For In2AsP (Cm), the share of In replaced by Ga is varied until the formation energy is -0.205 eV/atom within 0.006 eV/atom. All runs use PBEsol in VASP. The available settings are limited to 0, 16.7, 66.7, 83.3 and 100 %.

First run at 66.7 %: -0.273 eV/atom. The result lies below the target, and a single run gives no direction. The run at 83.3 % gives -0.302 eV/atom. A straight line through the last two runs reaches the target at about 28 %. The nearest available setting, 16.7 %, gives -0.202 eV/atom. That is close enough to the target, so the search stops here.